In search of the right biaxial strain in the (100) plane: the in-plane stress of Y2PCl3 (P4/mmm)

Using PBEsol in VASP, I looked for the biaxial strain in the (100) plane at which the in-plane stress of Y2PCl3 (P4/mmm) equals -1.54 GPa to within 0.30 GPa. I could only run the calculations at -1.5, -0.75, +0.75 and +1.5 %, so the answer has to come from those settings.

I began with -1.5 %, which gives -2.79 GPa. So far the value was too low. It is well established that more stretching needs more tensile stress, so the next setting to try was -0.75 %, and it gave -1.33 GPa. Since this is within the tolerance, there was no need for another run.